### Searching among crystals that contain zirconium for a given longitudinal speed of sound

This section searches 8 crystals that contain zirconium for a crystal with a longitudinal speed of sound of 4.86 km/s, to within 0.09 km/s. Each candidate in turn is calculated in UPET with PET-MAD-S 1.6.

The table that follows lists the volume per atom of each candidate, taken from earlier calculations.

<table>
<tr><th>candidate</th><th>volume per atom (Å³)</th></tr>
<tr><td>Zr2HfCN2 (I4/mmm)</td><td>12.3</td></tr>
<tr><td>ZrHfTi2N4 (Cm)</td><td>10.8</td></tr>
<tr><td>ZrNb3WC5 (R3m)</td><td>11.4</td></tr>
<tr><td>ZrHfCu (I4mm)</td><td>18.9</td></tr>
<tr><td>ZrRu3N4 (C2/m)</td><td>10.2</td></tr>
<tr><td>ZrIr3Si3Ge (Pm)</td><td>15.7</td></tr>
<tr><td>Zr2TiAl (P4/mmm)</td><td>20.0</td></tr>
<tr><td>Zr3HfTiN5 (Cm)</td><td>11.6</td></tr>
</table>

In the search that follows, one guide is the trend seen earlier for crystals that contain zirconium: where the volume per atom is larger, the longitudinal speed of sound is mostly lower.

We begin with ZrNb3WC5, which gives 7.41 km/s.

Being too high, the value points to a larger volume per atom. Accordingly, ZrHfCu (18.9 Å³) is calculated next, giving 4.11 km/s.

Being too low, the value points to a smaller volume per atom. Accordingly, Zr2HfCN2 (12.3 Å³) is calculated next, giving 6.74 km/s.

With the last value too high, ZrIr3Si3Ge is taken next, as its volume per atom (15.7 Å³) is larger. The calculation yields 4.84 km/s.

This crystal is the one sought, and the search ends after four runs.